At which biaxial strain in the (001) plane does the volume per atom of Mg3Zn3Se5S (Cm) reach 24.067 Å³, within 0.030 Å³? This was determined by PET-OMAD-S calculations in UPET 0.3.1. Only the following settings can be computed: 0, +0.75, +1.5 and +2.25 %.

The first run, at +0.75 %, gives 23.830 Å³. The result up to this point is too low. Given that stretching a crystal usually gives it more volume, the setting +2.25 % is taken next, and it gives 24.274 Å³. A straight line through the last two runs reaches the target at about +1.55 %. The nearest available setting, +1.5 %, gives 24.053 Å³. This agrees with the target of 24.067 Å³ within the tolerance, and the search ends after three runs.